We searched 12 crystals that contain molybdenum for one with a formation energy of -0.2158 eV/atom, within 0.0400 eV/atom, computing the formation energy of each candidate in turn with r2SCAN+D3(BJ) in GPAW 26.7.0. Earlier calculations give the mean nearest-neighbour distance of each candidate, listed below.

```
candidate   structure  mean nearest-neighbour distance (Å)
WMoTe4         P2_1/m                               2.7321
TaMoS4          P-3m1                               2.4339
NbMoSe4         P-6m2                               2.5599
Mo4TeSe3S4         Pm                               2.4579
Mo2SeS3        P2_1/m                               2.4192
MoTeSe          P-3m1                               2.5949
NbMo3Se8         Pmm2                               2.5354
MoS2         P6_3/mmc                               2.4005
TaMoS4          P-6m2                               2.4340
ReMoTe2Se2       P3m1                               2.5810
ReWMo2S8           Cm                               2.3881
Ta2WMoS8         Pmm2                               2.4213
```

Among crystals that contain molybdenum, a larger mean nearest-neighbour distance has mostly gone with a higher formation energy in earlier results, and this guides which candidate to try.

We started with MoS2, which gives -1.0729 eV/atom. Since the result is too low, we chose WMoTe4, whose mean nearest-neighbour distance is larger at 2.7321 Å, and obtained -0.2200 eV/atom. That is close enough to the target, -0.2158 eV/atom, and the search ends with this crystal after two runs.